Among 12 crystals that contain sulfur, the one with a minimum direct gap of 1.652 eV, within 0.070 eV, is sought. The minimum direct gap is calculated for one candidate at a time, with TPSS in Quantum ESPRESSO. Before these calculations, the structures had been relaxed with r2SCAN. The mean atomic mass is already known for each candidate. It is listed below.

| candidate | mean atomic mass (u) |
|---|---|
| Zr3HfS8 (P1) | 59 |
| ZnS (zinc blende) | 49 |
| Cs2LiVS4 (Fddd) | 56 |
| BeS (zinc blende) | 21 |
| CdZnS2 (R3m) | 60 |
| ZnCd2HgS4 (P3m1) | 77 |
| Cs2S3 (Cmc2_1) | 72 |
| KLaSiS4 (P2_1/m) | 48 |
| Rb2TiCu2S4 (P4_2/mcm) | 53 |
| BaMoS4 (I4_1/a) | 60 |
| ZnS (P6_3mc) | 49 |
| KIrS2 (P-3m1) | 74 |

It has been found for crystals that contain sulfur that, where the mean atomic mass is higher, the minimum direct gap is mostly smaller. This guides the search.

First, BeS is calculated. The result is 5.876 eV. This is too high. So a crystal with a higher mean atomic mass is taken next: Cs2S3, with 72 u. It gives 1.694 eV. With this crystal, the search is complete after two runs.